Solution sheet: pressure and the volume per atom of Nb (bcc)

Task: find the pressure at which Nb (bcc) has a volume per atom of 17.356 Å³, within 0.030 Å³. The runs use PBEsol in VASP. The choice of setting is limited to 0, 1.5, 3 and 6 GPa.

The first run is at 0 GPa. It gives 17.491 Å³. So far the value is too high. Since pressure lowers the volume per atom, we move to 1.5 GPa. The result is 17.353 Å³.

The result is close enough to 17.356 Å³. The search ends after two runs. Between the runs, the value would be exactly 17.356 Å³ at about 1.47 GPa.